**Finding the share of In replaced by Al that gives In4Sb3As (P-43m) the wanted volume per atom**

I ran PBEsol in ABINIT to find the share of In replaced by Al at which In4Sb3As (P-43m) reaches a volume per atom of 33.0 Å³. The tolerance was 0.3 Å³. The runs are limited to 0, 25, 50, 75 and 100 %.

Starting at 50 %, I got 30.0 Å³. That is too low. One run doesn't show which way to go, so I made a second one at 75 %. It gives 28.7 Å³. The last step moved the result away from the target. 25 %, on the opposite side, gives 31.5 Å³. Still short of the target, though in the right direction. At 0 % the result is 33.0 Å³. That is within the tolerance, so the search stops here.